Which of 13 crystals of space group P2/m has a density of states near the Fermi level of 0.83 states/eV per atom, within 0.01 states/eV per atom? To find out, the density of states near the Fermi level is calculated with r2SCAN+rVV10 in VASP for one candidate at a time. Each candidate's mean atomic mass is known beforehand and appears in the table below.

\begin{tabular}{lr}
\hline
candidate & mean atomic mass (u) \\
\hline
TiW3 & 149.85 \\
MoSnS4 & 57.15 \\
PdMoSe4 & 86.38 \\
ZrTaTe4 & 130.43 \\
TaPtTe2S2 & 115.89 \\
ZrTa2NbN4 & 75.26 \\
TaMoTe4 & 131.22 \\
TaPtTe4 & 147.74 \\
ReSnSe4 & 103.47 \\
PtWS4 & 84.53 \\
TaPtS4 & 84.05 \\
TaPtSe4 & 115.32 \\
TiTa2NbN4 & 69.84 \\
\hline
\end{tabular}

Among crystals of space group P2/m, a higher mean atomic mass has mostly gone together with a higher density of states near the Fermi level in earlier results, and the search makes use of this.

1. The search starts with TiTa2NbN4. Its density of states near the Fermi level is 0.42 states/eV per atom.
2. Below the target as it is, this result calls for a crystal with a higher mean atomic mass. The choice falls on TiW3, with 149.85 u, which gives 0.83 states/eV per atom.

This crystal is the one sought, and the search ends after two runs.